**Screening crystals that contain aluminium for a desired band gap**

Calculations with HSE06@PBE in GPAW 26.7.0 are made for one candidate after another, to find which of 10 crystals that contain aluminium has a band gap of 7.35 eV within 0.20 eV. The crystal structures had been relaxed beforehand with a different method, PBEsol. For all candidates the mean atomic mass is known in advance, as listed here.

\begin{tabular}{lr}
\hline
candidate & mean atomic mass (u) \\
\hline
Ba2TaAlO6 (Fm-3m) & 57.9 \\
AlGa3In4N8 (P-4) & 50.5 \\
Al2GaP2N (Imm2) & 33.3 \\
Al2O3 (Ia-3) & 20.4 \\
Al2BAsP2 (I-4m2) & 33.6 \\
KAlF4 (Cmmm) & 23.7 \\
Al5In2AsP6 (Cm) & 44.7 \\
MgZnAl3GaO8 (R3m) & 26.3 \\
Al4As3N (I-42m) & 43.3 \\
AlAgO2 (Pna2\_1) & 41.7 \\
\hline
\end{tabular}

The choice is guided by earlier results for crystals that contain aluminium: in these, a higher mean atomic mass mostly accompanies a smaller band gap.

1. Starting with AlGa3In4N8, the result is 1.62 eV.
2. This is too low, so a crystal with a lower mean atomic mass is taken next: MgZnAl3GaO8, whose mean atomic mass is 26.3 u. It gives 5.81 eV.
3. Since the result is too low, Al2O3 is chosen next for its lower mean atomic mass of 20.4 u. The result is 7.21 eV.

This lies within the tolerance of the target, and the crystal is the one looked for. The search ends after three runs.